So here's the problem: for SrMgF4 (Cmc2_1), what biaxial strain in the (001) plane gives a minimum direct gap of 6.720 eV, to within 0.009 eV? We'll work it out with PBE calculations in GPAW. We can only run the calculation at a fixed set of settings, namely -2, -1, 0, +1 and +2 %.

Starting at -2 %, the result is 6.853 eV. So the opening run was at the edge of the range, and it gave too high a value. There is no room to go further out, which means every remaining candidate is on one side. We take 0 % next and get 6.780 eV. Using a straight line through the two latest runs, we'd expect the target at about +1.6 %. We run the nearest setting, +2 %, and get 6.694 eV. A linear estimate from the last two points puts the target near +1.4 %. So we go to +1 %, the closest available setting, and get 6.739 eV. The search stops with no setting found. The two neighbours +1 % and +2 % bracket the target, 6.720 eV, but both results are outside the tolerance. We report +1 % as the closest, at 6.739 eV, and note that a straight line between the two results reaches the target at about +1.4 %.